Adjusting biaxial strain in the (110) plane to reach a specified mean nearest-neighbour distance in AlBP2 (P-4m2)

Which biaxial strain in the (110) plane gives AlBP2 (P-4m2) a mean nearest-neighbour distance of 2.114 Å, to within 0.001 Å? This is determined by calculations with PBE in VASP 6.6.1. The available settings are -2.25, -1.5, -0.75 and 0 %, and runs at any other setting are not possible.

Starting at 0 % gives 2.126 Å. Stretching a crystal usually moves its atoms apart. With the value too high, −1.5 % is the next setting, and it yields 2.114 Å. This matches the target within tolerance. Two runs in total.